Picking a crystal by ionisation energy among films with (001) faces

Task: among 10 films with (001) faces, find one with an ionisation energy of 5.827 eV, within 0.100 eV. Each candidate is calculated separately with PBE in VASP.

Known from earlier calculations, the band gap of each candidate is given in the following table.

| candidate | crystal structure | film | band gap (eV) |
|---|---|---|---|
| MgS(001) | rock salt | 15.7 Å | 2.77 |
| Na2SO4(001) | Fddd | 6.2 Å | 4.58 |
| Li2CO3(001) | C2/c | 11.5 Å | 5.01 |
| PbTe(001) | rock salt | 19.7 Å | 1.07 |
| ZnP2O6(001) | C2/c | 4.7 Å | 2.70 |
| SnF2(001) | P4_12_12 | 15.0 Å | 3.04 |
| LiH(001) | rock salt | 4.0 Å | 2.26 |
| WPbO4(001) | I4_1/a | 12.2 Å | 3.27 |
| AgCl(001) | rock salt | 16.8 Å | 1.03 |
| PbCO3(001) | Pnma | 12.8 Å | 3.25 |

To pick the next candidate, we use a trend seen in earlier results for films with (001) faces: a larger band gap mostly comes with a higher ionisation energy.

Starting with PbTe(001), the result is 4.686 eV. The result is too low, so the search moves to a larger band gap. For LiH(001), with 2.26 eV, the value is 4.079 eV. For LiH(001), the value moved the wrong way. The band gap alone does not decide the outcome, so we keep going. With the value below the target, WPbO4(001) is chosen for its larger band gap of 3.27 eV. It yields 7.326 eV. The last two results, joined by a straight line, point to a band gap of about 2.80 eV. Of those left, MgS(001) with 2.77 eV is nearest. It yields 5.500 eV. Since the result is too low, we pick a crystal with a larger band gap, namely SnF2(001) (3.04 eV), and get 5.788 eV. The search among the candidates therefore ends with this crystal, whose result lies within the tolerance.